This part looks for the biaxial strain in its plane that gives Sn4Se3S5 (single layer) a minimum direct gap of 1.47 eV, within 0.01 eV. All runs use r2SCAN in VASP. The crystal structures used here had been relaxed beforehand with PBEsol. We can only run the calculation at 0, +1.2, +2.4 and +4.8 %.

We start at 0 %, which gives 1.38 eV.

A first run at the outermost setting gave a value that was too low. The only way to go from there is toward the other end, so we tried +2.4 % next and got 1.47 eV. That is within the tolerance, so the search stops here.